The in-plane stress of WMoTe4 (P-6m2) is calculated at several values of biaxial strain in the (0001) plane with rev-vdW-DF2 in Quantum ESPRESSO, until it reaches -1.2 GPa to within 0.2 GPa. The settings open to calculation are limited to -1.6, -0.8, +0.8 and +1.6 %.

Starting at -1.6 %, the result is -2.5 GPa. At this stage the result is too low. It is known that more stretching needs more tensile stress, so the search moved to -0.8 %, which gave -1.2 GPa. That is close enough to the target of -1.2 GPa, and the search stops after two runs.